**What share of Si replaced by Ge gives WSi2 (I4/mmm) the Debye temperature we want?**

The question here is which share of Si replaced by Ge brings the Debye temperature of WSi2 (I4/mmm) to 621.56 K, within 8.00 K. We answer it with PBEsol calculations in the unnamed code. The possible settings are 0, 25, 50, 75 and 100 %. Runs at other values are not an option.

The first run, at 50 %, gives 537.15 K. That lies below the target. To see which way to go, a second run is made at 0 %, and it gives 620.03 K. With this result inside the tolerance, the search is complete after two runs.